Problem: which of 9 crystals of space group R-3m has a minimum direct gap of 1.075 eV, within 0.200 eV? We calculate the minimum direct gap one candidate at a time, with PBE in FLEUR. Before these calculations, all structures had been relaxed with PBE+D3(BJ). The table below gives the known mean atomic mass of every candidate.

| candidate | mean atomic mass (u) |
|---|---|
| CdCl2 | 61.10 |
| MgCl2 | 31.74 |
| Bi2Se3 | 130.97 |
| CaCl2 | 36.99 |
| Sb2S3 | 67.94 |
| HfBrN | 90.80 |
| ZnCl2 | 45.43 |
| Sc2Te3 | 94.54 |
| Bi2Te3 | 160.15 |

We can use a trend found in earlier results for crystals of space group R-3m. In these crystals, the minimum direct gap is mostly smaller where the mean atomic mass is higher. That guides our choice.

1. Step 1: calculate Bi2Te3. The result is 0.264 eV.
2. We are below the target. We therefore move to a lower mean atomic mass. The candidate Bi2Se3 has 130.97 u and gives 0.160 eV.
3. The rule of thumb fails for Bi2Se3. Its result lies further from the target. The mean atomic mass is only a rough guide, and we continue. We are below the target. We therefore move to a lower mean atomic mass. The candidate Sc2Te3 has 94.54 u and gives 0.961 eV.

That is close enough to 1.075 eV. This crystal is our answer.